Finding a crystal with a chosen effective electron mass among crystals that contain aluminium

We look for a crystal with an effective electron mass of 1.26 mₑ, give or take 0.06 mₑ, among 10 crystals that contain aluminium. The calculations use PBEsol in SIESTA and are done for one candidate at a time. The structures were not relaxed with the same method: that step was done earlier with r2SCAN. For each candidate, the minimum direct gap is available from earlier calculations, as listed here.

| candidate | structure | minimum direct gap (eV) |
|---|---|---|
| AlGaO3 | Pnma | 2.683 |
| LaYAl2O6 | P2_1/c | 3.219 |
| NbAlSiGeO8 | I-4m2 | 3.595 |
| AlGaIn4N6 | Cm | 0.704 |
| Ga3AlN4 | Pm | 2.491 |
| AlGa7N8 | Cm | 2.178 |
| LaYAl2O6 | I-42m | 3.571 |
| HfTiAl4O10 | Amm2 | 3.334 |
| TaAlPb2O6 | Fm-3m | 2.618 |
| ScAlIn2O6 | P-6m2 | 2.399 |

Earlier calculations on crystals that contain aluminium show that the effective electron mass mostly increases with the minimum direct gap. This rule, which we apply only to crystals that contain aluminium, guides the choice.

For the first candidate, LaYAl2O6 (P2_1/c), we obtain an effective electron mass of 0.49 mₑ.

The result is below the target. The next candidate should have a larger minimum direct gap, so we take NbAlSiGeO8 (3.595 eV) and obtain 1.71 mₑ.

A straight line through the last two results puts the target at a minimum direct gap of about 3.456 eV. Of the remaining crystals, LaYAl2O6 (I-42m) comes nearest (3.571 eV), and it gives 0.61 mₑ.

At this point the search stops without a match. From the results so far and the rule that guided the search, the crystal we want should have a minimum direct gap between 3.571 eV and 3.595 eV, yet none of the untried candidates falls in that range. The closest result came from NbAlSiGeO8, with 1.71 mₑ.